We sought the biaxial strain in the (110) plane at which the strain normal to the plane of LaRhGe3 (I4mm) reaches -1.15 % within 0.20 %, using MACE-MPA-0 calculations in MACE 0.3.16. Calculations are available only at the following settings: -2.4, -1.2, +1.2 and +2.4 %.

At +2.4 %, the calculation gives -2.19 %.

Because a crystal that is stretched in a plane usually gets thinner across it, a value that is too low indicates on which side the target lies. The next run was therefore made at +1.2 % and yielded -1.14 %.

This agrees with the target of -1.15 % within the tolerance, and the search ends after two runs.